The share of Sc replaced by Mn giving a density of 4.24 g/cm³ ± 0.05 g/cm³ for ScS (rock salt) is sought. Runs are made with PBEsol in VASP 6.6.1. Runs are possible only at the following settings: 0, 33.3, 66.7 and 100 %.

The first run is made at 33.3 %. Result: 3.97 g/cm³. The value is below the target. A second run at 100 % is made to find the direction and gives 4.77 g/cm³. The last two runs, joined by a straight line, put the target near 56 %. At 66.7 %, the nearest available setting, 4.22 g/cm³ is obtained. This falls within the tolerance, so no further settings were tried.